**A screen of crystals that contain barium for a chosen elastic constant C33**

Using PBEsol in the unnamed code, we calculate the elastic constant C33 of 13 crystals that contain barium one by one until a value of 334.6 GPa, within 10.0 GPa, is found. Values of the formation energy are already available for all candidates from earlier calculations and are summarized in the following table.

| candidate | structure | formation energy (eV/atom) |
|---|---|---|
| Ba2ZrGeO6 | P4/mmm | -2.815 |
| Ba2YNbO6 | P4/mmm | -3.064 |
| BaTaS3 | P6_3/mmc | -1.581 |
| BaLi5 | P6/mmm | 0.020 |
| Ba2HfNbO6 | P4/mmm | -3.174 |
| BaZn2Ni | R3m | -0.184 |
| BaMgAgGe2 | I-4m2 | -0.472 |
| Ba3AlO5 | I4/mcm | -2.663 |
| BaCu2S2 | I4/mmm | -1.011 |
| Ba2ZrTiO6 | P4/mmm | -3.292 |
| BaMgAl3 | I-4m2 | -0.201 |
| BaNaNb2O6 | P4/mmm | -2.776 |
| BaIn2AuGe | I4mm | -0.548 |

Earlier results for crystals that contain barium show that those with a higher formation energy mostly have a lower elastic constant C33. This tendency guides the choice among the candidates.

For BaMgAgGe2, the first candidate, the elastic constant C33 comes out as 93.7 GPa.

With the result below the target, we continue with Ba2HfNbO6, whose formation energy is lower at -3.174 eV/atom. It gives 340.7 GPa.

With this result, the crystal sought has been found, after two runs in total.